## Biaxial strain in the (001) plane as a control parameter for the density of CO2 (P4_12_12)

At which biaxial strain in the (001) plane does the density of CO2 (P4_12_12) reach 3.22 g/cm³, within 0.01 g/cm³? This section answers the question with PET-OMat-S calculations in UPET 0.3.1. Calculations are available only at -3.6, -2.4, -1.2 and 0 %.

Beginning at 0 %, the calculation returns 3.12 g/cm³. It is known that stretching a crystal usually lowers its density. Given a result that is too low, the search continued with -2.4 %, which gave 3.22 g/cm³. The value falls within the tolerance, which ends the search after two runs.